Selection by density of states near the Fermi level among films that contain tantalum

Target for this search: a density of states near the Fermi level of 0.61 states/eV per atom, within 0.03 states/eV per atom, among 11 films that contain tantalum. The candidates are calculated one by one with LDA in GPAW. The mean nearest-neighbour distance of each candidate is known from earlier calculations and is listed below.

```
candidate        crystal structure                     film  mean nearest-neighbour distance (Å)
TaW3Si3Ge2(100)                  –  12 Å, Ta at the surface                                2.530
TaNbC2(11-20)                 R-3m                    7.8 Å                                2.123
YTa(001)                         –  10 Å, Ta at the surface                                3.043
TaSi2(0001)                 P6_222                    6.5 Å                                2.573
TaN(11-20)                 WC type                    7.3 Å                                2.116
TiTaSi2(010)                  Cmmm                   11.1 Å                                2.550
Ta3Nb2(001)                   C2/m                   10.3 Å                                2.709
TiTaSi2Ge2(110)               F222                    8.4 Å                                2.533
TaMnGe4(100)                  C2/m                    4.1 Å                                2.565
TaVF(010)                       Cm                    7.6 Å                                2.087
TaNbWC3(110)                  I4mm                    6.6 Å                                2.104
```

In earlier work on films that contain tantalum, crystals with a larger mean nearest-neighbour distance have mostly shown a higher density of states near the Fermi level. The next candidate is chosen with this in mind. First, TaSi2(0001) was calculated, giving 0.80 states/eV per atom. Too high. Following the rule of thumb, TaW3Si3Ge2(100) was chosen next for its smaller mean nearest-neighbour distance of 2.530 Å, and it gave 0.38 states/eV per atom. The result falls short of the target. The next candidate is therefore TaMnGe4(100), whose mean nearest-neighbour distance is larger at 2.565 Å. Its result was 0.90 states/eV per atom. As the value is too high, the search moved to a smaller mean nearest-neighbour distance, choosing TiTaSi2Ge2(110) (2.533 Å). The calculation gave 0.62 states/eV per atom. This identifies the crystal in question, and no further candidates were examined.